Among 12 crystals that contain potassium, one with a bulk modulus of 216.6 GPa, within 4.0 GPa, is sought. The bulk modulus is calculated for one candidate after another with PET-OMAD-S in UPET 0.3.1. The candidates are listed below together with their mean nearest-neighbour distance, taken from earlier calculations.

| candidate | mean nearest-neighbour distance (Å) |
|---|---|
| K2Ba3SrCa2 (R3m) | 4.12 |
| K2W3O9 (P-3m1) | 2.05 |
| KSr2AsI2 (P-6m2) | 3.28 |
| K2PtCl4 (P4/mmm) | 2.56 |
| K3Sb (P6_3/mmc) | 3.50 |
| KCdSb (P4/nmm) | 3.14 |
| KAu3IN (P3m1) | 2.39 |
| K2AuP (Cmcm) | 2.83 |
| KYAu10 (P6/mmm) | 2.84 |
| KLiSe (P4/nmm) | 2.85 |
| KSnSb (P6_3mc) | 3.10 |
| CsK3I2Cl2 (I4/mmm) | 3.37 |

For crystals that contain potassium, a larger mean nearest-neighbour distance has mostly been found together with a lower bulk modulus. The next candidate is chosen on this basis. As the first candidate, KAu3IN is calculated, and its bulk modulus comes out as 22.6 GPa. Too low a value is obtained, so the search moves to a smaller mean nearest-neighbour distance. For K2W3O9, with 2.05 Å, the result is 217.6 GPa. This crystal matches the target of 216.6 GPa, and the search is stopped.